This entry records a search for the biaxial strain in the (0001) plane that brings the minimum direct gap of Cd2TeS (P3m1) to 0.603 eV, with a tolerance of 0.008 eV. Each run uses r2SCAN+D3(BJ) in VASP 6.6.1. Before these calculations, the structures had been relaxed using PBEsol. The settings open to calculation are limited to 0, +1.5, +3 and +4.5 %.

A first run at +3 % yields 0.624 eV. The value is above the target. One run alone does not indicate the direction, so a second is made at 0 %, giving 0.526 eV. The target lies between the results at 0 % and +3 %, so the next run is at +1.5 %, between the two. It gives 0.584 eV. Neither +1.5 % nor +3 % gives a result within the tolerance, although the target, 0.603 eV, lies between them. The closer of the pair is +1.5 %, at 0.584 eV. Interpolating linearly between them gives an estimate of about +2.2 %.

For reference, the runs are summarised here in the sequence in which they were made.

| strain (%) | minimum direct gap (eV) |
|---|---|
| 3 | 0.624 |
| 0 | 0.526 |
| 1.5 | 0.584 |